The aim is a formation energy of −0.3363 eV/atom for Ni2Pd4Ge3 (Amm2), within 0.0040 eV/atom, by changing the share of Ge replaced by Sn. Each setting was calculated with r2SCAN, using GPAW 26.7.0. One thing to be aware of is that the setting cannot be varied freely. Runs are possible at 0, 33.3, 66.7 and 100 % and at no other values.

The first run, at 33.3 %, gives −0.4131 eV/atom. That lies below the target, and from one run there is no way to know the right direction. So I checked 66.7 %, and it gives −0.3481 eV/atom. The direction was right and the step too small, so the next run goes further, to 100 %, with the result −0.3370 eV/atom. That is within the tolerance, so the search stops here.